### Finding the biaxial strain in the (001) plane that gives HfNiGe (half-Heusler) the wanted maximum zone-centre phonon frequency without LO shift

For HfNiGe (half-Heusler), I look for the biaxial strain in the (001) plane that brings the maximum zone-centre phonon frequency without LO shift to 235 cm⁻¹, with a tolerance of 1 cm⁻¹. Each run is a PBE calculation in CP2K. For this question, I am limited to -2, -1, 0, +1 and +2 %.

At -1 % the calculation gives 248 cm⁻¹.

The value so far is too high, but I do not yet know which way to go. A second run at 0 % gives 240 cm⁻¹.

If I draw a straight line through the last two results, it meets the target near +0.6 %. I run the closest available setting, +1 %, and obtain 235 cm⁻¹.

This is within the tolerance, so the search ends here.